Searching crystals of space group Immm that contain oxygen for the desired band gap

This section follows a search through 13 crystals of space group Immm that contain oxygen for a band gap of 2.760 eV, with a tolerance of 0.100 eV, where each candidate was calculated in turn with PBEsol in Quantum ESPRESSO 7.5.

Earlier calculations give the formation energy of every candidate, and these values are collected in the following table.

| candidate | formation energy (eV/atom) |
|---|---|
| KNa3Br2O | -1.47 |
| Ca2Hf4ZnSnO12 | -3.04 |
| Hf3SnO8 | -3.13 |
| Ir3RuO8 | -0.95 |
| Sr2PdO3 | -2.14 |
| VWO4 | -2.26 |
| BaSr3O8 | -1.96 |
| Na2TiO3 | -2.36 |
| K2TiO3 | -2.15 |
| TiSi3O8 | -2.82 |
| Mg3Hg2O5 | -1.70 |
| BaMg2O3 | -2.68 |
| Li2TiO3 | -2.72 |

Earlier results for crystals of space group Immm that contain oxygen show that those with a higher formation energy mostly have a smaller band gap, and this guided the choice of candidates.

1. For KNa3Br2O, the first candidate, the calculated band gap is 1.302 eV.
2. As the result falls short of the target, VWO4, with a lower formation energy of -2.26 eV/atom, is calculated next and gives 0.000 eV.
3. With VWO4, the value moves away from the target rather than toward it, so the formation energy cannot be the whole story. The search therefore continues. Since the result lies below the target, the next candidate has a lower formation energy. It is Hf3SnO8, at -3.13 eV/atom, and it gives 2.715 eV.

This is the crystal that was sought, and the search ends here.